This exercise finds the strain along [0001] under uniaxial stress giving NiTe (NiAs type) a maximum zone-centre phonon frequency without LO shift of 233 cm⁻¹, within 4 cm⁻¹. All runs are LDA calculations in SIESTA. Only the settings -3, -2, -1 and 0 % are available for runs.

The search begins at 0 %, with a result of 222 cm⁻¹. The first result, taken at an end of the range, was too low. This leaves only one direction open. Running with -1 % gives 224 cm⁻¹.

Still on the same side of the target, we go on to -3 %. This gives 250 cm⁻¹. From the last two runs, a linear estimate gives roughly -1.7 %. The nearest setting is -2 %, with a result of 244 cm⁻¹. The target of 233 cm⁻¹ falls between the results for -2 % and -1 %. These are neighbouring settings, and no setting between them is available. Neither result is close enough. The nearest is -1 %, with 224 cm⁻¹, and a straight line between the two results reaches the target at roughly -1.4 %.